We sought the thickness of a film with (001) faces at which the surface energy of TiAu2 (I4/mmm) reached 1.956 J/m² to within 0.001 J/m², using PBEsol calculations in VASP. Only the settings 4.2, 8.5, 12.7 and 16.9 Å were accessible to the calculations.

We started at 16.9 Å, which gave 1.958 J/m². Because the first run, at an extreme setting, already gave a value that was too high, the search could only move in one direction. 8.5 Å came next and gave 1.931 J/m².

With the target between the values at 8.5 Å and 16.9 Å, the next choice was 12.7 Å. This gave 1.956 J/m². The value was within the tolerance, which ended the search.